The aim is to find the pressure at which the lattice parameter a of V4CN3 (P3m1) equals 3.056 Å to within 0.002 Å. I use optB88-vdW calculations carried out with SIESTA 5.4.2. I could only run calculations at 0, 1.5, 3 and 4.5 GPa, so the answer is restricted to these settings.

I begin at 4.5 GPa, where I find 3.022 Å. At this point my result was too low. It is known that pressure usually shortens the lattice parameters, so the next setting I chose was 3 GPa, and it yielded 3.031 Å. The last two runs, joined by a straight line, put the target at roughly −1.2 GPa. At 0 GPa, the nearest available setting, I find 3.056 Å. This is close enough to 3.056 Å to meet the tolerance, and I stopped there.